**Picking a candidate from crystals of space group C2/c by minimum direct gap**

Among 11 crystals of space group C2/c, we want one whose minimum direct gap is 3.25 eV, within 0.20 eV. The minimum direct gap is calculated for each candidate in turn, with HSE06@PBE in GPAW. We did not relax the structures in this step. That had already been done with PBE. We already have the mean atomic mass for all candidates, as shown in the table.

| candidate | mean atomic mass (u) |
|---|---|
| Cd2As3I | 96 |
| SiO2 | 20 |
| KSbS2 | 56 |
| Na2TaNbO6 | 42 |
| GaAuO3 | 63 |
| YNbO4 | 41 |
| Na2PbO2 | 57 |
| MgSiO3 | 20 |
| NaLiC2 | 13 |
| CO2 | 15 |
| Cs4SnO4 | 79 |

Within crystals of space group C2/c, the minimum direct gap is mostly smaller when the mean atomic mass is higher, based on earlier results. We lean on that here.

1. First up is SiO2, with a minimum direct gap of 7.42 eV.
2. Too high. Next is GaAuO3, whose mean atomic mass is higher at 63 u, and it gives 3.18 eV.

So this is the one, and the search ends here.